Objective: find the strain along [1-100] under uniaxial stress at which the volume per atom of VMoSeS3 (P3m1) reaches 17.707 Å³ within 0.010 Å³. Each run is a PBE+D3(BJ) calculation in VASP 6.6.1. Runs are available only at the following settings: -0.75, 0, +0.75 and +1.5 %.

Starting at 0 %, the result is 17.547 Å³. As stretching a crystal usually gives it more volume, a value that is too low indicates on which side to continue. The next run uses +0.75 % and yields 17.628 Å³. From a linear estimate the target lies at about +1.48 %. At +1.5 %, the nearest available setting, the value is 17.709 Å³. This meets the target within the tolerance, which concludes the search.

Runs, in chronological order:

| strain (%) | volume per atom (Å³) |
|---|---|
| 0 | 17.547 |
| 0.75 | 17.628 |
| 1.5 | 17.709 |